Calculations with PBEsol in VASP are used to find at which strain along [001] under uniaxial stress the volume per atom of HfTi2CN2 (I4/mmm) comes to 10.113 Å³, within 0.020 Å³. The available settings are -4.5, -3, -1.5 and 0 %. No other settings can be run.

We start at 0 %. The result is 10.358 Å³. The last result is too high, and stretching a crystal usually gives it more volume. The next setting is −1.5 %. It yields 10.258 Å³. Drawing a straight line through the last two results gives about −3.7 %. At −3 %, the nearest setting, the result is 10.157 Å³. That moved toward the target but fell short. At −4.5 %, further on, the result is 10.055 Å³. −4.5 % and −3 % are neighbours, and the target of 10.113 Å³ falls between their results. Neither is within the tolerance. No setting meets the target. The nearest result is 10.157 Å³, from −3 %. Linear interpolation puts the target at about −3.6 %.

All runs described above are listed here in order.

| strain (%) | volume per atom (Å³) |
|---|---|
| 0 | 10.358 |
| −1.5 | 10.258 |
| −3 | 10.157 |
| −4.5 | 10.055 |